The question here is at which biaxial strain in the (110) plane the density of Ti5C2N3 (I4/mmm) reaches 5.348 g/cm³, within 0.009 g/cm³. I answered it with PBEsol calculations in VASP. The set of possible settings is -1, -0.5, 0, +0.5 and +1 %, and no others can be run.

The search begins at +0.5 %. Here the result is 5.280 g/cm³. So far the result is too low. Since stretching a crystal usually lowers its density, the next setting should be -0.5 %. The run with -0.5 % gives 5.365 g/cm³. The target lies between the results at -0.5 % and +0.5 %. So the next run is at 0 %, between them. It gives 5.322 g/cm³. The target of 5.348 g/cm³ cannot be met with the available settings. It lies between the results of the neighbours -0.5 % and 0 %. Both results are outside the tolerance. The nearest is -0.5 %, at 5.365 g/cm³. The target would be reached at about -0.30 % on a straight line between them.